### A crystal among crystals with the rock-salt structure with the target volume per atom

My goal was to find, among 13 crystals with the rock-salt structure, one whose volume per atom comes to 20.94 Å³ within 1.00 Å³. I ran RPBE+D4 calculations in the unnamed code for one candidate at a time.

For guidance I used the known mean atomic mass of each candidate, given in this table.

```
candidate  mean atomic mass (u)
ZrS                        61.6
MnO                        35.5
HgS                       116.3
TiC                        29.9
MnSe                       67.0
FeO                        35.9
PbSe                      143.1
GeSe                       75.8
NaF                        21.0
PbTe                      167.4
AgBr                       93.9
CsI                       129.9
SnSe                       98.8
```

From what we already know about crystals with the rock-salt structure, a larger volume per atom usually comes with a higher mean atomic mass. That guided the next pick. First up was FeO, at 9.85 Å³. That was too low. I tried GeSe next, with a mean atomic mass of 75.8 u, which is higher, and found 21.33 Å³. That makes this the crystal I was after, matching 20.94 Å³ closely enough.